Target: a mean nearest-neighbour distance of 1.926 Å for ScAl2GaN4 (Cm), within 0.002 Å. Setting: pressure. Method: PBE in VASP 6.6.1. For this, the options are 0, 2.5, 5, 7.5 and 10 GPa, with nothing outside that list.

At 0 GPa, the first result is 1.934 Å. The current value is too high. It is known that pressure usually brings the atoms closer together, so 5 GPa is the sensible next setting. It gives 1.917 Å. Drawing a straight line through the last two results puts the target near 2.4 GPa. We run the nearest available setting, 2.5 GPa, and get 1.926 Å. This is close enough to 1.926 Å, and the search ends.